Which of 9 crystals that contain indium has a minimum direct gap of 1.1 eV, to within 0.1 eV? The minimum direct gap is calculated for one candidate after another with r2SCAN+rVV10 in the unnamed code. Each candidate's volume per atom, taken from earlier calculations, appears in the following table.

| candidate | volume per atom (Å³) |
|---|---|
| GaInSbAs (R3m) | 28.282 |
| InAs (wurtzite) | 28.122 |
| In2O3 (Pbcn) | 12.236 |
| InHO (Fddd) | 11.794 |
| GaInS2 (P6_3mc) | 23.898 |
| GaInSeS2 (Cmc2_1) | 23.336 |
| Sc3InN4 (Pmmm) | 11.627 |
| ZnIn2SnO6 (R3) | 11.938 |
| InTlS2 (I4/mcm) | 25.295 |

For crystals that contain indium, earlier results indicate that minimum direct gap mostly falls where volume per atom is larger. The search uses this to pick candidates.

1. The first candidate is In2O3, with a minimum direct gap of 1.6 eV.
2. Since the result is too high, GaInSeS2 is chosen next for its larger volume per atom of 23.336 Å³, and it gives 2.1 eV.
3. This moved away from the target. Clearly volume per atom is not the only factor, as GaInSeS2 shows, and the search continues. Since the result is too high, GaInSbAs is chosen next for its larger volume per atom of 28.282 Å³, and it gives 0.2 eV.
4. From the last two results, a straight line points to a volume per atom of about 25.939 Å³. Closest to that is InTlS2, with 25.295 Å³, which gives 1.1 eV.

Being within the tolerance, this crystal concludes the search.